### Degree of spin polarisation near the Fermi level across crystals that contain manganese: finding a crystal with a set value

Among 10 crystals that contain manganese, we search for one with a degree of spin polarisation near the Fermi level of 40.6 % within 2.0 %, calculating each candidate separately with PBE in GPAW 26.7.0. Earlier calculations give the following values of mean nearest-neighbour distance for the candidates.

```
candidate   structure  mean nearest-neighbour distance (Å)
MnNiPdPt         Pmmm                                2.677
Mn4Bi3As        P-6m2                                2.745
MnCd3O4         Pm-3m                                2.351
NbMn             Cmmm                                2.590
Mn4Sb3As        P-6m2                                2.671
MnNi        CsCl type                                2.528
TaMn             Cmmm                                2.573
MnInAgPd        F-43m                                2.818
Mn3CoNi2P3       Amm2                                2.254
Mn4AsP3         P-6m2                                2.368
```

To guide the choice, we use a trend from earlier results for crystals that contain manganese: those with a larger mean nearest-neighbour distance mostly have a lower degree of spin polarisation near the Fermi level.

1. The first candidate is MnNiPdPt, whose degree of spin polarisation near the Fermi level comes out as 8.2 %.
2. Too low, then. Next is MnNi, whose mean nearest-neighbour distance of 2.528 Å is smaller, and it yields 65.9 %.
3. A straight line through the last two results puts the target at a mean nearest-neighbour distance of about 2.593 Å. Of the remaining candidates, NbMn (2.590 Å) comes nearest and gives 41.9 %.

Here we have found the crystal in question, and no further run is needed.